**Which biaxial strain in the (010) plane gives Ti4CN3 (Pmmm) the density we want?**

The task is to find the biaxial strain in the (010) plane at which Ti4CN3 (Pmmm) has a density of 5.63 g/cm³, within 0.01 g/cm³, using GFN1-xTB calculations in tblite 0.8.0. The calculations can only be run at a fixed set of settings: -3, -2, -1 and 0 %.

A first calculation is made at 0 %. It returns 5.44 g/cm³. It is well established that stretching a crystal usually lowers its density. Given that the current value is too low, -1 % is the natural next choice, and it yields 5.51 g/cm³. A straight line through the last two runs reaches the target at about -2.7 %. The nearest available setting is -3 %, which gives 5.63 g/cm³. This lands close enough to the target of 5.63 g/cm³, and the search stops there.